Using SevenNet-l3i5 in SevenNet, we look for the pressure that brings the mean nearest-neighbour distance of SiSn3O8 (Cmmm) to 1.8822 Å, within 0.0030 Å. What we have to work with is a fixed set of settings, namely 0, 5, 10, 15 and 20 GPa.

Our opening run at 5 GPa yields 1.9117 Å.

The value so far is too high, and since pressure usually brings the atoms closer together, the next setting to try is 15 GPa, which gives 1.8835 Å.

This lands close enough to 1.8822 Å, so we are done after two runs.